**Finding a crystal with a given surface energy among films that contain platinum**

Which of 10 films that contain platinum has a surface energy of 1.4 J/m², within 0.1 J/m²? We calculate the surface energy for one candidate at a time, with EAM in LAMMPS.

The table below shows the mean nearest-neighbour distance for each candidate, taken from earlier calculations.

| candidate | crystal structure | film | mean nearest-neighbour distance (Å) |
|---|---|---|---|
| FeCo2Pt3(110) | P4/mmm | 3.8 Å | 2.55 |
| Cu2Pt(100) | I4/mmm | 6.9 Å | 2.51 |
| AuPt3(111) | Cu3Au type | 4.6 Å | 2.65 |
| PdPt(100) | C2/m | 13.7 Å | 2.69 |
| Pt2Mo(001) | Immm | 8.3 Å | 2.67 |
| Pd2Pt3(100) | C2/m | 4.0 Å | 2.67 |
| FeNi2Pt(110) | Pmmm | 8.3 Å | 2.48 |
| AuPt(110) | P4/mmm | 6.0 Å | 2.71 |
| AgPt3(111) | Cu3Au type | 6.8 Å | 2.69 |
| Co3Ni2Pt(001) | I4_1/amd | 10.5 Å | 2.51 |

For films that contain platinum, earlier results link the two properties: when the mean nearest-neighbour distance is larger, the surface energy is mostly lower. We choose candidates with this in mind.

1. FeNi2Pt(110) goes first. It gives 2.2 J/m².
2. Too high. Pt2Mo(001) has a larger mean nearest-neighbour distance, 2.67 Å. Its result is 2.3 J/m².
3. Pt2Mo(001) breaks the rule of thumb. Its result moves away from the target. The mean nearest-neighbour distance alone does not decide. We continue. We need a lower value, so we move to a larger mean nearest-neighbour distance. AuPt(110) has 2.71 Å and gives 1.4 J/m².

This crystal meets the target. No further calculation is needed.